The aim is to establish the biaxial strain in the (001) plane for which the mean nearest-neighbour distance of Al8Cu3Ir (C222) lies within 0.002 Å of 2.571 Å. To this end, runs at several settings were made with PBE in VASP. Only the settings 0, +1, +2 and +3 % are accessible to calculation.

A first calculation at 0 % yields 2.549 Å. At this stage the result is too low. It is known that stretching a crystal usually moves its atoms apart, and the search therefore moves to +1 %, where the value is 2.560 Å.

Drawing a straight line through the two most recent results, one expects the target at roughly +2.0 %. At +2 %, the nearest setting to this, the value is 2.572 Å. The result is thus close enough to the target, and the search is complete after three runs.